# Finding the strain along [001] under uniaxial stress that gives CdSe (zinc blende) the volume per atom we want

Suppose we want the volume per atom of CdSe (zinc blende) to be 29.72 Å³, give or take 0.02 Å³. What strain along [001] under uniaxial stress is needed? Calculations with PBE, using GPAW, will tell us. You cannot pick any setting you like, though. A run can be carried out at -3, -1.5, 0, +1.5 and +3 % only.

Our first calculation is at +1.5 %. The result is 29.64 Å³. With the value currently too low, we can use the fact that stretching a crystal usually gives it more volume. This points us to +3 %, which gives 29.72 Å³. This lies within the tolerance, so the search is finished after two runs.